Which biaxial strain in the (0001) plane gives In2SeS (P-6m2) the wanted in-plane stress

This exercise finds the biaxial strain in the (0001) plane giving In2SeS (P-6m2) an in-plane stress of 1.197 GPa, within 0.100 GPa. All runs are PBE+D3(BJ) calculations in GPAW. The choice of settings is limited to -1.6, -0.8, +0.8 and +1.6 %.

At +0.8 %, the first calculation yields 0.644 GPa. It is known that more stretching needs more tensile stress. The value so far is too low, so the next run uses +1.6 %, with a result of 1.244 GPa. The value is close enough to the target, so the search ends after two runs. For exactly 1.197 GPa, interpolation between the runs gives a setting of about +1.537 %.